### Locating a target ionisation energy among films that contain oxygen

Which of the 11 films that contain oxygen reaches an ionisation energy of 6.2 eV, within 0.2 eV? To answer this, PBEsol+U calculations in SIESTA 5.4.2 are run for one candidate at a time. The crystal structures had been relaxed with PBEsol before these calculations. Each candidate's band gap, known from earlier calculations, appears in the following table.

```
candidate,crystal structure,film,band gap (eV)
TiGe2O6(001),C2,17.3 Å,3.9
AlCuO2(100),Pna2_1,13.0 Å,1.1
TiO2(001),Pnma,18.1 Å,3.1
ScInCu2O4(010),C2/m,6.5 Å,1.1
Li2MnO2(0001),P-3m1,10.5 Å,1.9
Cu2O(111),Pn-3m,4.9 Å,1.1
MgTi2O5(001),Cmcm,15.0 Å,2.7
TiSiO4(100),Cmmm,6.2 Å,3.6
ZrTiO4(010),P2/c,10.2 Å,3.4
BaSrTiSnO6(100),I-4,11.3 Å,2.4
Cs2CuAuO2(010),C2/m,8.7 Å,1.3
```

The choice draws on earlier results for films that contain oxygen: those with a larger band gap mostly show a higher ionisation energy.

The first candidate is AlCuO2(100), with an ionisation energy of 5.3 eV. Since the result is below the target, the next candidate has a larger band gap. The choice is Li2MnO2(0001) (1.9 eV), which gives 2.5 eV. This does not follow the rule of thumb: Li2MnO2(0001) lies further from the target than before, so more than the band gap is involved. The search continues. With the result too low, TiGe2O6(001) is chosen for its larger band gap of 3.9 eV. It yields 8.0 eV. From a linear estimate through the last two results, the target lies near a band gap of 3.2 eV. The closest remaining candidate is TiO2(001), at 3.1 eV, which gives 6.2 eV. This crystal is the one the search was looking for, found after four runs.